Which of 13 crystals that contain cadmium has an effective hole mass of 1.440 mₑ, within 0.050 mₑ? The effective hole mass is calculated with PBE+D3 in CP2K 2026.2, one candidate at a time. Earlier calculations give the band gap of each candidate, listed below.

\begin{tabular}{lrr}
\hline
candidate & structure & band gap (eV) \\
\hline
Cd2SeS & R3m & 0.7 \\
CdS & wurtzite & 1.1 \\
Zn2CdSe3 & P3m1 & 0.7 \\
Zn2Cd2SeS3 & Pm & 0.9 \\
ZnCd4Te5 & Imm2 & 0.7 \\
MgZn2Cd3O6 & Cm & 0.3 \\
Li2CdCl4 & spinel & 3.7 \\
CdPbTe2 & P3m1 & 0.6 \\
Ba3Mg2CdB3O9F3 & R3 & 3.5 \\
Zn3Cd5SeS7 & R3m & 1.1 \\
Zn2CdTe3 & P3m1 & 0.8 \\
Mg2Cd2Te3Se & C2 & 1.3 \\
CdS & P6\_3mc & 1.1 \\
\hline
\end{tabular}

Among crystals that contain cadmium, a larger band gap has mostly gone with a larger effective hole mass in earlier results, and the search uses this as a guide.

The search begins with Zn3Cd5SeS7, which gives 0.340 mₑ. The result falls short of the target. Moving to a larger band gap, we take Li2CdCl4 (3.7 eV), which gives 1.464 mₑ. With this result the crystal in question is found, after two runs.